Target: a density of 4.3 g/cm³, within 0.2 g/cm³, among 17 crystals that contain phosphorus. Candidates were calculated one by one with PBEsol in VASP 6.6.1. The table lists the known mean atomic mass of every candidate.

\begin{tabular}{lrr}
\hline
candidate & structure & mean atomic mass (u) \\
\hline
NbP & I4\_1md & 61.9 \\
B3AsP2 & Imm2 & 28.2 \\
Al4PN3 & Pm-3m & 22.6 \\
Li4Co4As3P & Amm2 & 43.3 \\
Ga3SbP2 & P3m1 & 65.5 \\
MgHg2AsP & P3m1 & 106.3 \\
Ti6P5C & P2/m & 37.8 \\
CuAgSi4P6 & Cm & 39.1 \\
Al4PN3 & Amm2 & 22.6 \\
Zn2Ni2AsP & P4mm & 59.0 \\
K2NaP & P6\_3mc & 33.0 \\
Zn2SiGeP4 & Pc & 44.4 \\
Al2Ga5InSb2P6 & Pm & 59.2 \\
Pt2P & antifluorite & 140.4 \\
SnP & I4mm & 74.8 \\
GaSb3As3P & Pmm2 & 86.3 \\
Sc2Al2GaP5 & Imm2 & 36.8 \\
\hline
\end{tabular}

For crystals that contain phosphorus, earlier results show that a higher mean atomic mass mostly goes with a higher density. The choice of candidate follows this.

Starting with Sc2Al2GaP5, we obtain 2.8 g/cm³. Below the target, hence a higher mean atomic mass: Al2Ga5InSb2P6, with 59.2 u, gives 4.3 g/cm³. This is the crystal sought, so the search ends here.